Using PBE in VASP, we searched for the biaxial strain in the (110) plane giving a density of 5.05 g/cm³ for SrTiO3 (cubic perovskite), to within 0.01 g/cm³. Only the settings -1, 0, +1 and +2 % were accessible to the calculations.

We started at 0 %, which gave 4.98 g/cm³. So far the value had been too low. As stretching a crystal usually lowers its density, the search continued at -1 %, where the result was 5.05 g/cm³. This met the target of 5.05 g/cm³ within the tolerance after two runs in total.